The search covers 16 crystals of space group P6/mmm, and ends when a candidate with a density of states near the Fermi level of 0.50 states/eV per atom, within 0.03 states/eV per atom, is found. Each SCAN calculation is done in VASP 6.6.1. The candidates and their volume per atom, taken from earlier calculations, are shown below.

```
candidate,volume per atom (Å³)
NbB2,9.185
TaB2,9.040
TaGa2,15.619
HfB2,9.738
Zr,22.970
ScP2,16.789
ScB2,9.985
CdCu5,13.489
TaAl2,15.842
SrGa2Ag3,20.459
VB2,7.716
SrGa2Pt3,17.756
Ti,17.016
LiCu5,13.121
TiB2,8.500
In,26.744
```

Among crystals of space group P6/mmm, a larger volume per atom has mostly gone with a higher density of states near the Fermi level in earlier results. The search uses this to pick the next candidate.

1. The search starts with LiCu5, which gives 0.28 states/eV per atom.
2. This is too low, so a crystal with a larger volume per atom is tried next: Ti, whose volume per atom is 17.016 Å³. It gives 0.88 states/eV per atom.
3. The last two results, joined by a straight line, reach the target at a volume per atom of approximately 14.549 Å³. The next candidate is therefore CdCu5 (13.489 Å³), giving 0.32 states/eV per atom.
4. On a linear estimate, the target corresponds to a volume per atom near 14.623 Å³. Among the remaining crystals TaGa2 is closest, at 15.619 Å³, and its result is 0.49 states/eV per atom.

This is the crystal that matches 0.50 states/eV per atom, so the search finishes here.